# Locating a prescribed effective electron mass among crystals of space group Pmm2

A search was undertaken among 14 crystals of space group Pmm2 for an effective electron mass of 0.299 mₑ, within 0.020 mₑ. Candidates are treated individually, with PBEsol in VASP.

For each candidate, the band gap has been determined in earlier calculations. These values are as follows.

\begin{tabular}{lr}
\hline
candidate & band gap (eV) \\
\hline
Al2In2Sb3As & 0.324 \\
B4P3N & 0.502 \\
Sr2ZrSnO6 & 2.634 \\
CsSnIBrCl & 0.533 \\
AlGa3SbAs3 & 0.326 \\
CsRb5Au2Ge8 & 0.847 \\
Mg3Cd3SeS5 & 0.592 \\
Al5InAs4P2 & 1.139 \\
Cs2Pb2IBr2Cl3 & 1.521 \\
Sc3Al2InN6 & 0.940 \\
Zr4TiSn3O16 & 1.859 \\
Al5InSb2As4 & 0.551 \\
NbPb2BiO6 & 1.378 \\
ZrHfSn2O8 & 2.892 \\
\hline
\end{tabular}

Earlier results for crystals of space group Pmm2 show that those with a larger band gap mostly have a larger effective electron mass, and this guides the choice of candidates.

The first candidate is Al2In2Sb3As, whose effective electron mass comes out as 0.037 mₑ. Because the result is too low, a candidate with a larger band gap followed, namely Al5InAs4P2 with 1.139 eV. The calculated value is 0.301 mₑ. This identifies the crystal sought, and no further candidates need to be examined.